# Finding the strain along [111] under uniaxial stress that gives Co (fcc) a target volume per atom

At which strain along [111] under uniaxial stress does the volume per atom of Co (fcc) reach 11.070 Å³, within 0.005 Å³? We answer this with MEAM calculations in LAMMPS 22 Jul 2025. We can only run the calculation at the following settings: 0, +0.5, +1 and +1.5 %.

Our first calculation is at 0 %. It gives 11.058 Å³. So far the result is too low. We know that stretching a crystal usually gives it more volume, and this tells us which side to move to. The next setting is +1 %, and it gives 11.112 Å³. We now know the target falls between the results at 0 % and +1 %. At +0.5 %, a setting between them, we get 11.085 Å³. Neither 0 % nor +0.5 % comes within the tolerance, although the target of 11.070 Å³ lies between their results. The closest is 0 %, with 11.058 Å³. A straight line between the two results reaches 11.070 Å³ at about +0.22 %.